Determination of the strain along [010] under uniaxial stress at which Ni7PtSi8 (Cm) attains a specified density

Calculations with MACE-MPA-0 in MACE are used to establish the strain along [010] under uniaxial stress that gives Ni7PtSi8 (Cm) a density of 6.856 g/cm³, to within 0.004 g/cm³. Only the settings -3, -1.5, 0, +1.5 and +3 % can be used for runs.

A first calculation is made at −1.5 %, with the result 6.901 g/cm³. The current value being too high, the next setting is taken on the side indicated by the fact that stretching a crystal usually lowers its density. At +1.5 %, 6.856 g/cm³ is found. The target of 6.856 g/cm³ is thus reached within the tolerance, and the search ends here.